To find the strain along [001] under uniaxial stress that gives HfTi3Si4 (Pm) a density of 5.89 g/cm³ (within 0.01 g/cm³), I ran a series of MACE-MPA-0 calculations in MACE 0.3.16. Only the following settings can be run: -2.4, -1.2, 0, +1.2 and +2.4 %.

The first calculation is at -2.4 % and yields 5.91 g/cm³. Here it helps to recall that stretching a crystal usually lowers its density. The value is currently too high, so the next run uses -1.2 % and gives 5.89 g/cm³. That falls within the tolerance around the target, which ends the search.